For CsBSe3 (P2_1/c), the strain along [010] under uniaxial stress was sought at which the volume per atom equalled 28.06 Å³ to within 0.01 Å³. All runs used MACE-MPA-0+D3(BJ) in MACE. The available runs covered -3, -2, -1 and 0 %, and nothing in between or beyond.

The first run, at 0 %, gave 28.24 Å³.

The last result was too high. The next setting, -2 %, was chosen on the side indicated by the fact that stretching a crystal usually gives it more volume. It gave 28.09 Å³.

The result moved toward the target without reaching it. The search continued to -3 %, which gave 28.06 Å³.

This satisfied the target value, 28.06 Å³, within the tolerance. The search was stopped after three runs.